## Screening crystals that contain aluminium for a target minimum direct gap

Which of 12 crystals that contain aluminium reaches a minimum direct gap of 4.141 eV, within 0.200 eV? We compute candidates one by one using HSE06@PBE in GPAW. The structures come from an earlier relaxation with PBE, a different method from the one used here. We already have the mean atomic mass of each candidate, listed here:

| candidate | structure | mean atomic mass (u) |
|---|---|---|
| Al4In3As2P5 | Cm | 54.1 |
| Al3GaIn2N6 | P31m | 38.7 |
| Al4As3F3 | Cm | 39.0 |
| ZnAl4CdO8 | F-43m | 29.6 |
| InAlN2 | P-4m2 | 42.5 |
| AlGaSbAs | Pmm2 | 73.3 |
| AlGaB2N4 | P3m1 | 21.8 |
| Al3InSb4 | Amm2 | 85.4 |
| Cs2Al2SO3 | R-3m | 50.0 |
| Al6AsP5 | Pmm2 | 32.6 |
| GaAlN2 | Pmn2_1 | 31.2 |
| Al2GaInSb4 | Pm | 90.7 |

Earlier results for crystals that contain aluminium show that those with a higher mean atomic mass mostly have a smaller minimum direct gap. This guides the choice of candidates.

We begin the search at Al4In3As2P5, which yields 1.856 eV. Since the value is too low, we try AlGaB2N4, which has a lower mean atomic mass (21.8 u). Result: 5.091 eV. From the last two results, a straight line places the target at a mean atomic mass of about 31.3 u. GaAlN2, with 31.2 u, lies closest and yields 4.029 eV. This crystal fits 4.141 eV, so the search closes after three runs.